## Finding the biaxial strain in the (010) plane that gives Hf2SnPbO6 (Amm2) a chosen effective hole mass

The question now is at which biaxial strain in the (010) plane the effective hole mass of Hf2SnPbO6 (Amm2) reaches 0.637 mₑ, to within 0.006 mₑ. I answer it with PBE calculations in SIESTA. The crystal structures had been relaxed beforehand with a different method, r2SCAN. My calculations are limited to the following settings: -1, 0, +1 and +2 %.

My first calculation is at 0 %. It gives 0.586 mₑ. So far the result is too low, but one point alone does not show the direction. At -1 % I obtain 0.562 mₑ. The linear estimate from the last two runs is about +2.1 %. The nearest setting I can use is +2 %, and there I obtain 0.648 mₑ. With the target somewhere between the results at 0 % and +2 %, I choose +1 % next. There I get 0.619 mₑ. I end the search without a match. Settings +1 % and +2 % bracket 0.637 mₑ, yet both miss it by more than the tolerance. I report +2 %, the closer one, with 0.648 mₑ, and note that linear interpolation puts the target near +1.6 %.